Which of 8 crystals that contain silicon had a density of 2.5 g/cm³, within 0.1 g/cm³? To find out, we calculated the density of one candidate at a time, using r2SCAN in the unnamed code.

For every candidate, the mean atomic mass was known in advance. It is given in the table below.

```
candidate              mean atomic mass (u)
VSi2 (P6_222)                            36
NiSi (P4/nmm)                            43
Si3Ge3N8 (P-6)                           30
HfSi (zinc blende)                      103
Si7C (Pm)                                26
TaSi2 (P6_422)                           79
TiSi3 (Cmmm)                             33
ZnSiP2 (chalcopyrite)                    39
```

Our choice was guided by earlier results for crystals that contain silicon. In those, a higher mean atomic mass had mostly come with a higher density.

The search started with TiSi3. The calculation gave 3.9 g/cm³.

This was too high, so next we chose a crystal with a lower mean atomic mass: Si7C, whose mean atomic mass is 26 u. It gave 2.5 g/cm³.

Its result fell within the tolerance of the target, and we ended the search after two runs.